# Matching a required minimum direct gap within a set of crystals that contain tellurium

Calculations with PBE in GPAW were run one candidate at a time to find which of 11 crystals that contain tellurium gives a minimum direct gap of 2.0 eV within 0.1 eV.

Known values of the mean atomic mass for the candidates are tabulated below.

```
candidate	structure	mean atomic mass (u)
Mg2TeS	P4/mmm	52.07
Al2TeO6	P4_2/mnm	30.84
Pb3TeSe2	Immm	151.19
MgHgTeSe	R3m	107.87
Zn3Te2S	Cm	80.57
Y2TeO2	I4/mmm	67.48
NaSbTeSe	R3m	87.83
Ga2TeS2	I4_1md	66.23
YInTe3	Cc	117.31
Mg2Zn2TeSe3	Fmm2	67.99
In7Te10	R32	122.34
```

Previous results for crystals that contain tellurium had shown that a higher mean atomic mass was mostly accompanied by a smaller minimum direct gap, and the next pick was based on this.

1. The search started with MgHgTeSe, which gave 0.3 eV.
2. Since the value fell short of the target, Mg2TeS was chosen for its lower mean atomic mass of 52.07 u. The result was 1.2 eV.
3. To bring the value up, a lower mean atomic mass was needed. Al2TeO6, at 30.84 u, was calculated and returned 2.0 eV.

This crystal matched the requirement, and the search ended after three runs.